# Thickness of a film with (10-10) faces as a control on the mean nearest-neighbour distance of Ru (hcp)

For Ru (hcp), we search for the thickness of a film with (10-10) faces that yields a mean nearest-neighbour distance of 2.597 Å within 0.002 Å, running PET-OMAD-S calculations in UPET. Runs are available at 4.6, 7, 9.3 and 11.6 Å and at no other settings.

At 4.6 Å, the first calculation yields 2.561 Å. The initial run, at the extreme setting, undershoots. Since nothing lies further out, the search continues inward with 7 Å, which returns 2.596 Å. With this result inside the tolerance, the search concludes.